Search over strain along [001] under uniaxial stress for a set minimum direct gap in Si2C3 (I-4m2)

LAK calculations in VASP are used to find the strain along [001] under uniaxial stress that gives Si2C3 (I-4m2) a minimum direct gap of 2.310 eV. A result within 0.010 eV counts as a match. Runs are available only at -2.4, -1.2, 0, +1.2 and +2.4 %.

The first calculation is done at -1.2 %. It gives 2.283 eV. The value is below the target. A second run at +1.2 % is needed to find the direction. It gives 2.417 eV.

Between -1.2 % and +1.2 % the value crosses the target. 0 % is chosen from that interval. The result there is 2.352 eV. -1.2 % and 0 % are neighbouring settings. The target of 2.310 eV lies between their results. Neither result is within the tolerance. The closer one is -1.2 %, with 2.283 eV. A straight line between the two results reaches 2.310 eV at about -0.7 %.